A target minimum direct gap among crystals that contain oxygen

The task is to find which of 10 crystals that contain oxygen has a minimum direct gap of 0.4 eV, give or take 0.1 eV. Each candidate is calculated in turn with rev-vdW-DF2, using Quantum ESPRESSO 7.5. Earlier calculations already provide the mean nearest-neighbour distance of each candidate, as listed below.

| candidate | mean nearest-neighbour distance (Å) |
|---|---|
| Pb2SO (P-4m2) | 2.657 |
| PbO (wurtzite) | 2.368 |
| PbO (zinc blende) | 2.438 |
| Y2Ge2O5 (P-3m1) | 2.294 |
| ZrO2 (fluorite) | 2.207 |
| Pb3P2O8 (R-3m) | 1.765 |
| Mg3H4O5 (P-3m1) | 1.355 |
| TiZnPbO4 (I4mm) | 2.087 |
| SnO (Pmn2_1) | 2.145 |
| GeO (Pmn2_1) | 1.936 |

Previous results for crystals that contain oxygen point to a pattern. Those with a larger mean nearest-neighbour distance tend to have a smaller minimum direct gap, and this pattern steers the search.

1. First in line is ZrO2, with a result of 3.7 eV.
2. This is too high, so the next candidate should have a larger mean nearest-neighbour distance: Pb2SO, with 2.657 Å. It gives 0.4 eV.

That result lies within the tolerance, which makes this crystal the one being sought. The search ends after two runs.